## Candidate selection for a required mean nearest-neighbour distance among crystals of space group P6_3/mmc that contain nitrogen

This memo sets out a search among 14 crystals of space group P6_3/mmc that contain nitrogen for a mean nearest-neighbour distance of 2.2505 Å within 0.0080 Å, calculating one candidate at a time with r2SCAN in the unnamed code.

For guidance, the mean atomic mass of each candidate, already known, is tabulated below.

| candidate | mean atomic mass (u) |
|---|---|
| Zr2TiN | 61.08 |
| HfNbN2 | 74.85 |
| CdWN2 | 81.07 |
| AlN | 20.49 |
| Hf2SN2 | 83.41 |
| MoN | 54.98 |
| ZnWN2 | 69.31 |
| Mg3N2 | 20.19 |
| YTaN2 | 74.47 |
| Ti4AlN3 | 32.56 |
| Ti2SiN | 34.46 |
| NbMoN2 | 54.22 |
| ScTaN2 | 63.48 |
| Ti3AlN2 | 33.10 |

Past results for crystals of space group P6_3/mmc that contain nitrogen suggest that a higher mean atomic mass mostly means a larger mean nearest-neighbour distance, and this is used to guide the search.

NbMoN2 was calculated first and gives 2.1995 Å. Next comes ScTaN2, chosen for its higher mean atomic mass of 63.48 u because the last result was too low, and it yields 2.2038 Å. The value falls short of the target. We therefore moved to ZnWN2, whose mean atomic mass is higher at 69.31 u, and obtained 2.1353 Å. ZnWN2 departs from the rule of thumb, its result lying further from the target, so the mean atomic mass alone is an imperfect guide. Next comes Hf2SN2, chosen for its higher mean atomic mass of 83.41 u because the last result was too low, and it yields 2.2513 Å. This crystal fits the target, and the search stops here.